Selection by minimum direct gap from crystals that contain magnesium

I ask which of 12 crystals that contain magnesium has a minimum direct gap of 2.253 eV, within 0.200 eV, and calculate the minimum direct gap for one candidate at a time with PBEsol in GPAW 26.7.0. Before these calculations I relaxed the crystal structures with a different method, PBE.

I list the candidates with their mean atomic mass, which is known in advance.

```
candidate    structure  mean atomic mass (u)
BaMg2P2          P-3m1                 49.58
MgF2            rutile                 20.77
Mg2ZrSnO6       P4/mmm                 35.45
LiMgP           P4/nmm                 20.74
Mg3ZnO4           Cmmm                 25.29
Mg2ZnCdS4        I-42m                 44.33
MgCd3Te2Se2       P3m1                 96.83
MgCd3Te4          Amm2                108.99
MgHgSe2         P6_3mc                 95.71
MgZn2O3             Cm                 33.84
MgSiO3            C2/c                 20.08
MgAlInO4          Imma                 32.87
```

Among crystals that contain magnesium, a higher mean atomic mass has mostly gone with a smaller minimum direct gap in earlier results. I let this guide which candidate to try.

For MgSiO3, the first candidate, the result is 4.621 eV.

Too high. I therefore pick Mg2ZnCdS4, whose mean atomic mass is higher at 44.33 u, and obtain 2.135 eV.

This crystal fits 2.253 eV, and it ends the search after two runs.